## Finding the biaxial strain in the (001) plane that gives MoSi2 (I4/mmm) the wanted c-axis phonon-limited resistivity at 300 K

Using r2SCAN in the unnamed plane-wave code, we look for the biaxial strain in the (001) plane at which MoSi2 (I4/mmm) has a c-axis phonon-limited resistivity at 300 K of 10.89 μΩ cm, give or take 0.04 μΩ cm. The workflow supports runs at -2.4, -1.2, 0 and +1.2 % and at no other settings.

Our first run is at 0 % and gives 11.55 μΩ cm.

We are above the target but do not yet know which way to go, so we also run at -2.4 %. That gives 10.89 μΩ cm. That is inside the tolerance for a target of 10.89 μΩ cm, so we stop after two runs.